**Si5Ge3 (P-43m): share of Ge replaced by C needed for a given shear modulus**

For Si5Ge3 (P-43m), the question is which share of Ge replaced by C gives a shear modulus of 66.6 GPa within 3.0 GPa. Each run is a PET-OMAD-S calculation in UPET. The entries for this crystal cover 0, 33.3, 66.7 and 100 % and no other settings.

The first run, at 0 %, gives 47.1 GPa. Because the first run, at the end of the range, gave too low a value, all remaining candidates lie on one side. The next is 33.3 %, with a result of 49.7 GPa. The change was in the right direction but too small. A run further on, at 100 %, gives 106.8 GPa. The last two results, joined by a straight line, point to about 53 %. At 66.7 %, the nearest setting, the result is 68.3 GPa. The result lies within the tolerance, and the search stops here.

Below is a list of all runs, in the order in which they were made.

```
share replaced (%)  shear modulus (GPa)
0                                  47.1
33.3                               49.7
100                               106.8
66.7                               68.3
```